### Matching a chosen band gap within a set of crystals of three elements

Goal of this workflow: among 12 crystals of three elements, find one whose band gap is within 0.1 eV of 2.3 eV. The candidates are calculated one at a time in the unnamed plane-wave code at the HSE06 level. We already have the mean atomic mass of all candidates. Here it is:

| candidate | structure | mean atomic mass (u) |
|---|---|---|
| TlMnCl3 | cubic perovskite | 73.13 |
| NH4I | P4/nmm | 24.16 |
| GaAlP2 | P-4m2 | 39.66 |
| KYSe2 | P4/mmm | 71.49 |
| CdAl2O4 | spinel | 32.91 |
| NaSrI3 | cubic perovskite | 98.26 |
| MgO2H2 | P-3m1 | 11.66 |
| GaAsO4 | P3_121 | 34.77 |
| GaAlN2 | R3m | 31.18 |
| GaInP2 | P-4m2 | 61.62 |
| NaTlS2 | P-4m2 | 72.87 |
| NaCaI3 | cubic perovskite | 88.75 |

In earlier results for crystals of three elements, the band gap was mostly smaller where the mean atomic mass was higher. We use that to pick the next candidate. The first candidate is NH4I, and its band gap comes out at 4.7 eV. The result is above the target. Next is GaInP2, whose mean atomic mass is higher at 61.62 u, and it comes out at 1.8 eV. The result is below the target. Next is GaAsO4, whose mean atomic mass is lower at 34.77 u, and it comes out at 5.4 eV. That is too high, so we move to a crystal with a higher mean atomic mass: GaAlP2, at 39.66 u. It gives 2.3 eV. The result lies within the tolerance, which makes this crystal the answer.